We run SIESTA with AM05 on RhRu5 (P-3m1) and change the biaxial strain in the (0001) plane until the in-plane stress lands on 16.111 GPa, within 2.000 GPa. The runs are limited to -2.4, -1.2, +1.2 and +2.4 %, and nothing in between.

The first run, at -2.4 %, gives -19.389 GPa. Right now we are too low. Here the physics helps: more stretching needs more tensile stress. That points us to +1.2 %, which gives 7.983 GPa.

A straight line through our last two results says about +2.3 %. We pick +2.4 %, the setting nearest to it, and get 14.733 GPa. This one lands close enough to 16.111 GPa, inside the tolerance, and the search ends.